The question considered is which biaxial strain in the (001) plane brings the in-plane stress of NdRh3C (Pm-3m) to -1.87 GPa, with a tolerance of 0.30 GPa. It is answered by PET-OMat-S calculations in UPET 0.3.1. The search is restricted to the computed settings, namely -1.5, -0.75, +0.75 and +1.5 %.

The first run, at +0.75 %, gives 1.60 GPa.

As more stretching needs more tensile stress, and the value obtained so far was too high, the search continued with -0.75 %. The result was -1.71 GPa. This value lies within the tolerance of the target, and the search stops after two runs.